# How a crystal with a target bulk modulus is picked out from crystals that contain silver

Among 15 crystals that contain silver, the one with a bulk modulus of 39 GPa is to be found, to within 4 GPa. The candidates are calculated one at a time in UPET 0.3.1 with PET-OMat-S.

The formation energy of each candidate is known from earlier calculations and is listed in the following table.

| candidate | formation energy (eV/atom) |
|---|---|
| InAgAu2Sn4 (P2/m) | −0.059 |
| ZrAg (R-3m) | 0.063 |
| NbCo2Ag (Pm-3m) | 0.133 |
| In3Ag5 (Amm2) | −0.033 |
| MgZrTlAg (F-43m) | −0.042 |
| NiAgSb2 (P-3m1) | −0.124 |
| Li4In2CoAg (R3m) | −0.161 |
| EuCo3Ag2 (P6/mmm) | 0.171 |
| Tl2CuAgSn4P8 (C2) | 0.014 |
| Ta2Ag (CdI2 type) | 0.382 |
| LaZnAg (P-6m2) | −0.353 |
| Ta4AlCo8Ag3 (I4/mmm) | −0.023 |
| LiNiAgTe2 (C2/m) | −0.077 |
| Ni2AgAuPd2Sn2 (P3m1) | −0.037 |
| Cu7Ag2Pd3 (P-4m2) | −0.059 |

For crystals that contain silver, the formation energy and the bulk modulus have mostly risen together in earlier results: a higher formation energy went with a higher bulk modulus. The next candidate is chosen on this basis. The first candidate is InAgAu2Sn4, for which a bulk modulus of 49 GPa is obtained. This result is too high, so a crystal with a lower formation energy is chosen next: LiNiAgTe2, whose formation energy is −0.077 eV/atom. It gives 40 GPa. With this crystal the target is reached, so no further candidates need to be calculated.